We looked for the biaxial strain in the (001) plane that brings the maximum atomic spin moment of SrRuO3 (I4/mcm) to 1.088 μB, with a tolerance of 0.002 μB, using PBEsol in VASP. The runs were limited to -0.8, 0, +0.8 and +1.6 %, so no other settings were available to us.

The first run, at 0 %, gives 1.083 μB. The result is too low. With only one point the direction is unclear, so we checked +0.8 % as well: 1.050 μB. That step made things worse, so we turned around and ran -0.8 %, which gives 1.088 μB. This is close enough to 1.088 μB, and we are done after three runs.